The task was to identify which of 12 crystals that contain indium has a formation energy of -2.43 eV/atom within 0.10 eV/atom. The formation energy was computed successively for individual candidates with LDA in VASP.

The mean nearest-neighbour distance of each candidate, known from earlier calculations, is listed in the following table.

| candidate | mean nearest-neighbour distance (Å) |
|---|---|
| ScGa2InO6 (P-6m2) | 1.9617 |
| Sc2Al2InN5 (C2/m) | 2.1045 |
| InCu2Ag (F-43m) | 2.6699 |
| GaIn2P3 (I-4m2) | 2.4409 |
| In3Ni2Pd (Cmmm) | 2.6136 |
| Al2Ga2In4Sb5As3 (Pm) | 2.5892 |
| InNi2As (Pmn2_1) | 2.3854 |
| In2Cu2Se3S (C2) | 2.3511 |
| VInO4 (Cmcm) | 1.7691 |
| Al2In3BN6 (Cm) | 1.8359 |
| InCuI4 (P-3m1) | 2.8810 |
| InBi (R-3m) | 3.3735 |

For crystals that contain indium, earlier results indicate that the formation energy is mostly higher where the mean nearest-neighbour distance is larger. The search made use of this relation.

The calculation for InNi2As, taken first, gives -0.31 eV/atom.

With the value above the target, the search moved to VInO4, a crystal with a smaller mean nearest-neighbour distance (1.7691 Å), which gives -2.36 eV/atom.

This agrees with the target of -2.43 eV/atom within the tolerance, so this crystal is the one sought, identified after two runs.